This section determines the strain along [111] under uniaxial stress at which SrTi2PbO6 (Fm-3m) has a mean nearest-neighbour distance of 2.1142 Å, within 0.0004 Å, using PET-OMAD-S in UPET. Only the following settings are available for the runs: -1.5, -0.75, 0, +0.75 and +1.5 %.

The first run, at -1.5 %, gives 2.1059 Å.

It is known that stretching a crystal usually moves its atoms apart. As the current value is too low, the next setting is 0 %, and it gives 2.1144 Å.

This lies within the tolerance, and the search ends here.

An interpolation between the runs places exactly 2.1142 Å at about -0.035 %.